Setting the lattice parameter a of InAsO4 (Cmmm) by pressure

Which pressure gives InAsO4 (Cmmm) a lattice parameter a of 6.3641 Å? A deviation of up to 0.0040 Å is accepted. The lattice parameter a is calculated with PBEsol in VASP 6.6.1. Calculations can be done for 0, 2.5, 5 and 10 GPa and for no other setting.

Start at 5 GPa. This gives 6.4052 Å. The result is too high, and pressure usually shortens the lattice parameters. So 10 GPa is the next setting. It yields 6.3667 Å. Close enough to the target of 6.3641 Å. The search ends after two runs.